## Finding the biaxial strain in the (0001) plane that gives ScMn2BiO6 (R3) a desired mean nearest-neighbour distance

This section seeks the biaxial strain in the (0001) plane at which ScMn2BiO6 (R3) attains a mean nearest-neighbour distance of 2.0314 Å, to within 0.0010 Å, using PBE as implemented in GPAW. Calculations are available only at -2.4, -1.6, -0.8 and 0 %, so the answer can be given only in terms of these settings.

Starting at -0.8 %, the first run returns 2.0394 Å. It is established that stretching a crystal usually moves its atoms apart. As the value found up to this point is too high, the search continued at -2.4 %, where the calculation gave 2.0235 Å. A linear estimate based on the last two runs puts the target near -1.61 %. Since the closest setting available is -1.6 %, the run is made there, with a result of 2.0313 Å. With this value inside the tolerance, the search is complete, having taken three runs in total.